## Tuning CaSO4 (Cmcm) to a chosen electron affinity by varying the thickness of a film with (001) faces

Using VASP with r2SCAN+D3(BJ), we search for the thickness of a film with (001) faces at which CaSO4 (Cmcm) has an electron affinity of 1.128 eV, to within 0.010 eV. The geometries used here come from an earlier relaxation with r2SCAN. Runs can be done at 3.5, 7, 10.5 and 14 Å, but not at any setting in between or beyond.

The first run, at 14 Å, gives 1.090 eV. Starting at one end of the range gave a value below what we want. From here the search can only go one way, so we try 7 Å. The result is 1.203 eV.

The runs at 7 Å and 14 Å fall on either side of the target. A run at 10.5 Å, in between, gives 1.124 eV. That falls close enough to 1.128 eV, and the search is done.